This section finds the share of Te replaced by Se that gives HfTeS (single layer) an electron affinity of 5.150 eV. The tolerance is 0.006 eV. rev-vdW-DF2 calculations in VASP are used. Before these calculations, all structures had been relaxed with r2SCAN. Only the settings 0, 25, 50, 75 and 100 % can be used.

The search begins at 50 %, which gives 5.076 eV. Too low. A second run at 25 % is needed to see the trend. It gives 5.020 eV.

From a straight line through the last two points, the target lies at about 83 %. The run at 75 % gives 5.147 eV. This lies within the tolerance. The search stops here, after three runs.